## Searching crystals of space group P4/mmm that contain ruthenium for a given density of states near the Fermi level

Here the task is to find, among 10 crystals of space group P4/mmm that contain ruthenium, a crystal whose density of states near the Fermi level is 0.755 states/eV per atom, with a tolerance of 0.030 states/eV per atom. Each candidate is calculated separately with LDA, running VASP 6.6.1.

The following table gives the mean atomic mass of the candidates, which is known beforehand.

```
candidate,mean atomic mass (u)
TaNbRu6,110.03
NbAlRu2,80.51
Cu3Ru,72.93
PtRu7,112.82
TiAlRu2,69.25
TaAlRu2,102.52
TiTaRu2,107.74
La2AlRuSe6,87.97
TaRuCN,77.01
Al2NiRu,53.43
```

I rely on a pattern seen earlier for crystals of space group P4/mmm that contain ruthenium: those with a higher mean atomic mass mostly show a higher density of states near the Fermi level.

1. For TiAlRu2, the first candidate, I find 0.610 states/eV per atom.
2. Too low, then. I move to TaRuCN, whose mean atomic mass is higher at 77.01 u, and get 0.647 states/eV per atom.
3. From a linear estimate based on the last two results, the target should lie near a mean atomic mass of 99.66 u. The closest remaining candidate is TaAlRu2 (102.52 u). It gives 0.230 states/eV per atom.
4. Contrary to what the rule of thumb suggests, TaAlRu2 is further from the target than before. The mean atomic mass alone does not settle the matter, so I go on. Since the value lies below the target, I choose a crystal with a higher mean atomic mass. This is PtRu7 (112.82 u), which gives 1.756 states/eV per atom.
5. A straight line through the last two results puts the target at a mean atomic mass of about 106.06 u. Of the crystals left, TiTaRu2 comes nearest, at 107.74 u, and it gives 0.756 states/eV per atom.

This is near enough to 0.755 states/eV per atom, and I take this crystal as the one sought.